At which share of Ta replaced by Ti does the mean nearest-neighbour distance of TaC (rock salt) equal 2.19 Å, within 0.01 Å? The question is answered by PBEsol calculations in VASP. The setting can take only the values 0, 33.3, 66.7 and 100 %, and no others are available for calculation.

The first run, at 0 %, gives 2.22 Å.

At the limit of the range the value obtained was higher than required. The search therefore moves inward to 33.3 %, for which the calculation gives 2.19 Å.

As this is within the tolerance of the target value, no further runs were made. The search required two runs.